Picking out one of the crystals that contain sulfur by its Young's modulus

Here we have 13 crystals that contain sulfur, and we want the one whose Young's modulus is 65.75 GPa, within 2.00 GPa. We'll compute Young's modulus candidate by candidate with rVV10 in the unnamed code. Earlier calculations give us the formation energy for each candidate, listed here:

| candidate | formation energy (eV/atom) |
|---|---|
| HfPdS4 (P2/m) | −0.93 |
| VSbS4 (P-6m2) | −0.39 |
| Ge2SeS (Pm) | −0.34 |
| Hf3TaSe6S2 (P2/m) | −1.22 |
| SbAsS3 (C2/m) | −0.28 |
| W3Te2S4 (P1) | −0.58 |
| Ga4Se3S (Cm) | −0.60 |
| Hg3Sb2S2Cl8 (C2/m) | −0.81 |
| Bi3SbSe4S2 (Pm) | −0.40 |
| ZrNb3S8 (P-3m1) | −1.26 |
| TaNbS4 (P-6m2) | −1.16 |
| WMo3S8 (P-6m2) | −0.95 |
| NbReMo2S8 (P-6m2) | −0.86 |

Earlier results for crystals that contain sulfur show that those with a higher formation energy mostly have a lower Young's modulus. We can use that to guide the choice.

Our first calculation is for TaNbS4, and it gives 77.58 GPa.

Since the result is above the target, we pick WMo3S8 with its higher formation energy of −0.95 eV/atom. That gives 90.60 GPa.

So WMo3S8 took us further from the target, even though formation energy said otherwise. Formation energy is only a rough guide, and the search continues. Since the result is above the target, we pick W3Te2S4 with its higher formation energy of −0.58 eV/atom. That gives 66.09 GPa.

This one meets the target of 65.75 GPa within the tolerance, which makes it the crystal we were after.